# Selecting from crystals that contain cerium by elastic constant C33

We have 12 crystals that contain cerium and want one with an elastic constant C33 of 242.9 GPa, allowing 7.0 GPa. Calculations with PET-OMat-S in UPET are made for one candidate at a time.

For each candidate, the table lists the mean nearest-neighbour distance from earlier calculations.

```
candidate    structure  mean nearest-neighbour distance (Å)
Ce2AlFeO6       P4/mmm                                 2.06
Ce2AsN            P3m1                                 2.47
Ce4MnFe3Si4      P-4m2                                 2.53
CeFeCoP2         I-4m2                                 2.37
CeCo2GeSn         I4mm                                 2.53
LiCe2ZnIn2       P-6m2                                 2.89
CeYCo6B4        P6/mmm                                 2.23
CeCo3Ag2        P6/mmm                                 2.67
LaCeCo2Si2        P4mm                                 2.55
CeY               R-3m                                 3.51
LaCeAl2Sn2       P-6m2                                 2.88
Ce2AlCo2As        P4mm                                 2.62
```

To choose the next candidate, we use a trend seen in earlier results for crystals that contain cerium: where the mean nearest-neighbour distance is larger, the elastic constant C33 is mostly lower.

The search opens with LaCeAl2Sn2. Its elastic constant C33 is 61.2 GPa.

Too low, then, and so the next candidate should have a smaller mean nearest-neighbour distance. We take Ce2AlFeO6 (2.06 Å) and find 239.3 GPa.

This value is within the tolerance, so this crystal is the one we wanted.